## Exercise: screening crystals of space group Fm-3m by density

Which of 14 crystals of space group Fm-3m has a density of 6.324 g/cm³, within 0.500 g/cm³? The density is calculated with PET-OMat-S in UPET, one candidate at a time.

We already know the mean atomic mass of all candidates:

```
candidate	mean atomic mass (u)
Cs2InAgBr6	96.79
Li6CoCl8	25.61
Ti6AgAu	74.01
Ca3Cd	58.16
Ta3Nb	158.94
HfB12	23.71
MgZnAg2H6	31.15
Na2YAuCl6	54.46
ZrHf6TiN8	82.63
ScTaGe2S6	56.35
WPb3S6	99.78
AuPt7	195.32
Li2NbBiO6	41.18
ZrNiF6	32.99
```

For crystals of space group Fm-3m, earlier results suggest that the density tends to be higher when the mean atomic mass is higher. We let this guide the search.

Starting with Ca3Cd, we find a density of 2.908 g/cm³. This is too low, so we turn to a crystal with a higher mean atomic mass: WPb3S6, with 99.78 u. It gives 6.328 g/cm³. This crystal meets the requirement, and we stop here after two runs.